Here, PBEsol calculations in GPAW 26.7.0 locate the biaxial strain in its plane that gives CuTe2Cl (single layer) a band gap of 1.019 eV to within 0.008 eV. Only the settings 0, +1.2, +2.4 and +3.6 % are available for this search.

Starting at 0 %, the calculation gives 0.910 eV. The first result, from a setting at the end of the range, lies below the target. The remaining settings all lie on one side, and the search picks +1.2 % from them. This run returns 0.961 eV. The last two runs, joined by a straight line, point to about +2.6 %. The search takes +2.4 %, the nearest available, and obtains 1.020 eV. This result is close enough to 1.019 eV, and the search ends after three runs.